**Matching a required formation energy within crystals that contain cadmium**

The formation energy of 11 crystals that contain cadmium is calculated one candidate at a time, with PBEsol in Quantum ESPRESSO, until one reaches −0.67 eV/atom within 0.02 eV/atom.

The mean atomic mass of each candidate is already known:

```
candidate           mean atomic mass (u)
CdSb4 (P2_1/c)                       120
K4CdAs2 (R-3m)                        60
Zn2Cd2SO3 (P4/mmm)                    54
Zn4CdSe3S2 (R3m)                      67
Cd3Te2Se (P3m1)                      112
Cd2TeSe (R-3m)                       108
MgCd7Se8 (P3m1)                       90
Zn5CdTeSeS4 (Cm)                      65
Cd7HgSe8 (P3m1)                      101
Cd2HgF6 (P-3m1)                       60
CdNi2O4 (I4_1/amd)                    42
```

Among crystals that contain cadmium, those with a higher mean atomic mass have mostly had a higher formation energy in earlier results, and the search uses this.

Starting with Cd2TeSe gives a formation energy of −0.34 eV/atom.

This is too high, so the next candidate has a lower mean atomic mass: MgCd7Se8, with 90 u. It gives −0.64 eV/atom.

Too high. Next is a crystal with a lower mean atomic mass: Zn4CdSe3S2, at 67 u. It gives −0.68 eV/atom.

This meets the target within the tolerance, so the search ends here with this crystal.